We search 9 crystals of space group Cmmm that contain cobalt for a maximum atomic spin moment of 2.624 μB, within 0.040 μB, calculating one candidate at a time with PBEsol in FLEUR. All structures here are relaxed beforehand with PBE. Previous calculations supply the density of states near the Fermi level for all candidates, which the table shows.

| candidate | DOS within 0.2 eV of the Fermi level (states/eV per atom) |
|---|---|
| CoNi2Cu | 1.29 |
| Fe3Co2Pt | 1.00 |
| FeCo | 0.88 |
| Co3Rh | 1.32 |
| Fe3Co2Pd | 1.00 |
| Fe3Co | 0.75 |
| MnFe3Co2 | 0.80 |
| CoNi2Pd | 1.43 |
| CoNi2Ru | 1.43 |

Among crystals of space group Cmmm that contain cobalt, a higher density of states near the Fermi level mostly goes with a smaller maximum atomic spin moment, according to earlier results. This guides our next pick.

1. First we calculate CoNi2Cu, which gives a maximum atomic spin moment of 1.747 μB.
2. Since the value lies below the target, we move to a lower density of states near the Fermi level and take MnFe3Co2, at 0.80 states/eV per atom. It yields 2.619 μB.

This is the crystal we are looking for, so the search stops here.